The task is to find which of 12 films with (11-20) faces has an ionisation energy of 6.45 eV, within 0.10 eV. The ionisation energy is calculated for one candidate at a time, with PW91 in GPAW. A prior relaxation with r2SCAN provided the structures for these calculations. Earlier calculations give the band gap for every candidate. They are listed below.

| candidate | crystal structure | film | band gap (eV) |
|---|---|---|---|
| KCrS2(11-20) | R-3m | 7.2 Å | 0.19 |
| MgSe(11-20) | – | 8 Å, Se at the surface | 2.87 |
| ZnSiN2(11-20) | P3m1 | 9.1 Å | 1.05 |
| B3SbAs2(11-20) | P3m1 | 7.0 Å | 0.38 |
| HfSiC2(11-20) | P3m1 | 10.1 Å | 1.31 |
| Mg2TeSe(11-20) | – | 8 Å, Te at the surface | 2.70 |
| Mg2SeS(11-20) | – | 8 Å, S at the surface | 3.04 |
| AlInSbP(11-20) | R3m | 6.5 Å | 0.49 |
| GeSn2Te2Se(11-20) | P3m1 | 8.5 Å | 0.79 |
| MgO(11-20) | wurtzite | 16.5 Å | 3.27 |
| Zn2BeSeS2(11-20) | P3m1 | 5.6 Å | 2.26 |
| InSb(11-20) | wurtzite | 4.7 Å | 1.45 |

Within films with (11-20) faces, the ionisation energy is mostly higher where the band gap is larger. This rule from earlier results directs the search.

The first run is for Mg2TeSe(11-20). It gives 6.15 eV. This is below the target. The next crystal is Mg2SeS(11-20), whose band gap of 3.04 eV is larger. It gives 6.48 eV. The result matches the target of 6.45 eV within the tolerance. The search ends with this crystal.